The question was which pressure brings the minimum direct gap of SO2 (Aea2) to 3.412 eV, give or take 0.020 eV. I answered it with EV93 runs in VASP. The structures were relaxed with HSE06+D3 before these calculations. Keep in mind that the settings are limited to 0, 1.5, 3 and 6 GPa.

At 1.5 GPa, the result was 3.491 eV.

The value was too high. With one point I didn't know the direction, so I tried 3 GPa. That gave 3.400 eV.

This lies within the tolerance of the target. The search took two runs.